At which biaxial strain in the (001) plane does the minimum direct gap of CsPbCl3 (cubic perovskite) come to 2.39 eV, within 0.01 eV? Calculations with r2SCAN in VASP 6.6.1 answer this. Runs can only be set up at the following settings: -1, -0.5, 0, +0.5 and +1 %.

At 0 %, the first run gives 2.46 eV. At this point the result is too high, but one run cannot show the direction. A second run at +0.5 % yields 2.48 eV. Wrong direction. On the other side, at -0.5 %, the result is 2.39 eV. So the answer is -0.5 %, where the value is 2.39 eV. It took three runs to reach 2.39 eV.